Target: a minimum direct gap of 4.4 eV, within 0.1 eV, from a pool of 11 films that contain oxygen. Each run covers one candidate, using LDA in VASP. From earlier calculations, the mean nearest-neighbour distance of every candidate is already known:

| candidate | crystal structure | film | mean nearest-neighbour distance (Å) |
|---|---|---|---|
| HfO2(110) | rutile | 10.1 Å | 1.9958 |
| LiGaO2(11-20) | R-3m | 5.8 Å | 1.8953 |
| SnSiO4(100) | P-42_1m | 4.4 Å | 1.6853 |
| CdO(110) | zinc blende | 14.2 Å | 2.1373 |
| LiNbO3(11-20) | R3c | 5.1 Å | 1.8564 |
| Na2SO4(010) | Fddd | 7.1 Å | 1.6966 |
| GeO2(101) | rutile | 4.8 Å | 1.7370 |
| Mg3ZnO4(11-20) | P3m1 | 6.4 Å | 1.8951 |
| TaNbO5(100) | Pmn2_1 | 9.5 Å | 1.8857 |
| Bi2SeO2(101) | I4/mmm | 7.3 Å | 2.3040 |
| SnO2(100) | I4_1/amd | 6.0 Å | 1.9966 |

Earlier results for films that contain oxygen show that those with a larger mean nearest-neighbour distance mostly have a smaller minimum direct gap. This guides the choice of candidates.

We start with LiNbO3(11-20), which gives 3.5 eV.

The value lies below the target. Next is Na2SO4(010), whose mean nearest-neighbour distance of 1.6966 Å is smaller, and it gives 4.4 eV.

After two runs, Na2SO4(010) gives 4.4 eV, which meets the target of 4.4 eV.